## Searching films with (100) faces that contain nitrogen for a chosen surface energy

We search 12 films with (100) faces that contain nitrogen for a surface energy of 2.960 J/m², within 0.080 J/m². Candidates are calculated one by one with LDA in VASP. Each candidate's mean nearest-neighbour distance, taken from earlier calculations:

<table>
<tr><th>candidate</th><th>crystal structure</th><th>film</th><th>mean nearest-neighbour distance (Å)</th></tr>
<tr><td>Sc2InN3(100)</td><td>C2/m</td><td>14.2 Å</td><td>2.17</td></tr>
<tr><td>WMoN2(100)</td><td>Pnnm</td><td>7.3 Å</td><td>2.09</td></tr>
<tr><td>Cu2IN(100)</td><td>I-4m2</td><td>7.1 Å</td><td>1.99</td></tr>
<tr><td>MgGeN2(100)</td><td>Pna2_1</td><td>13.7 Å</td><td>1.86</td></tr>
<tr><td>Al2GaAsN2(100)</td><td>I-4m2</td><td>10.1 Å</td><td>1.97</td></tr>
<tr><td>LaNiBN(100)</td><td>P4/nmm</td><td>3.7 Å</td><td>1.81</td></tr>
<tr><td>Sc3Ga2N5(100)</td><td>C2/m</td><td>7.0 Å</td><td>2.02</td></tr>
<tr><td>B3PN2(100)</td><td>Imm2</td><td>6.9 Å</td><td>1.59</td></tr>
<tr><td>Zr6CN5(100)</td><td>C2/m</td><td>14.5 Å</td><td>2.22</td></tr>
<tr><td>ScInN2(100)</td><td>C2/m</td><td>6.8 Å</td><td>2.20</td></tr>
<tr><td>ZrHf3N4(100)</td><td>Imm2</td><td>4.7 Å</td><td>2.08</td></tr>
<tr><td>Ti3MoN2(100)</td><td>Imm2</td><td>8.2 Å</td><td>2.00</td></tr>
</table>

Among films with (100) faces that contain nitrogen, those with a larger mean nearest-neighbour distance mostly have a higher surface energy, according to earlier results. The search follows this.

The first candidate is B3PN2(100). Its surface energy comes out as 1.448 J/m². The result falls short of the target, so a larger mean nearest-neighbour distance is needed. Al2GaAsN2(100) has 1.97 Å and gives 0.929 J/m². The result for Al2GaAsN2(100) moved away from the target, against the rule of thumb. So mean nearest-neighbour distance is not all that counts. The search goes on. Since the value is too low, the next candidate has a larger mean nearest-neighbour distance. That is Zr6CN5(100), with 2.22 Å. Its result is 2.934 J/m². This is the crystal we looked for.